For SiGeSn (Cm), we search for the biaxial strain in the (100) plane that yields a volume per atom of 25.2 Å³, allowing a deviation of 0.1 Å³. Each trial is a calculation with r2SCAN in the unnamed plane-wave code. The settings available for the runs are limited to -0.8, 0, +0.8 and +1.6 %.

At 0 %, the initial run gives a value of 25.5 Å³.

The result up to this point is too high. It is known that stretching a crystal usually gives it more volume, so the setting has to be shifted accordingly, and with −0.8 % the calculation gives 25.2 Å³.

This lies within the tolerance of the target, so the search ends here.